The task: find the biaxial strain in the (010) plane at which Si3GeO8 (Immm) has a minimum direct gap of 2.90 eV, within 0.07 eV. We calculate with PBEsol in the unnamed code. Runs are available at -1.5, 0, +1.5 and +3 % and at no other setting, so the answer must be one of these.

At 0 %, our first run yields 3.81 eV. The result is above the target. To find the direction, we run at +1.5 % as well, and obtain 3.36 eV. A straight line through the last two runs reaches the target at about +3.0 %. The nearest available setting is +3 %, which gives 2.91 eV. With this value inside the tolerance, the search is complete after three runs.